This brief looks for the share of V replaced by Nb at which V (bcc) has a density of states near the Fermi level of 1.47 states/eV per atom, to within 0.01 states/eV per atom. The calculations use PBE and are run with CP2K. For reference, the available settings are 0, 25, 50, 75 and 100 %, and no others.

The search starts at 100 %, with a result of 1.38 states/eV per atom. Since the first run already used the outermost setting and fell short, only one side of the range is left to try. With 50 %, the value comes out at 1.59 states/eV per atom. The last two points define a straight line that meets the target at about 79 %. At 75 %, the closest available setting, the value is 1.48 states/eV per atom. The value is now close enough to 1.47 states/eV per atom, and the search ends after three runs.